Sought: a crystal among 9 films that contain aluminium with an electron affinity of 4.354 eV, to within 0.050 eV. Calculations use r2SCAN in VASP 6.6.1, one candidate after another. Each candidate's mean nearest-neighbour distance is known from earlier calculations and appears in the following table.

| candidate | crystal structure | film | mean nearest-neighbour distance (Å) |
|---|---|---|---|
| Al2InP3(100) | Imm2 | 7.9 Å | 2.3649 |
| Al5SbAs3P(11-20) | R3m | 6.1 Å | 2.4301 |
| Al3In2P5(11-20) | R3m | 6.0 Å | 2.3896 |
| AlGaInN3(100) | P2_1 | 9.8 Å | 1.9054 |
| Al2GaSb3(11-20) | P3m1 | 6.5 Å | 2.6594 |
| AlGaIn4N6(010) | Cm | 10.2 Å | 1.9811 |
| TaAlO4(100) | C2/m | 17.4 Å | 1.8606 |
| GaAlN2(100) | Pca2_1 | 10.9 Å | 1.8503 |
| Al5AsP4(100) | Imm2 | 3.9 Å | 2.2928 |

Earlier results for films that contain aluminium link mean nearest-neighbour distance and electron affinity: where the mean nearest-neighbour distance is larger, the electron affinity is mostly larger. This rule guides the search. Al2InP3(100) comes first. Its electron affinity is 4.060 eV. That is too low, so a crystal with a larger mean nearest-neighbour distance comes next: Al5SbAs3P(11-20), with 2.4301 Å. It gives 4.969 eV. The last two results, joined by a straight line, suggest a mean nearest-neighbour distance of about 2.3860 Å. Among the remaining crystals, Al3In2P5(11-20) at 2.3896 Å is closest. It gives 4.811 eV. Going by the results so far and the rule that guided the search, the wanted crystal should have a mean nearest-neighbour distance between 2.3649 Å and 2.3896 Å. None of the untried candidates lies in that range, so the search ends here. The closest result came from Al2InP3(100), with 4.060 eV.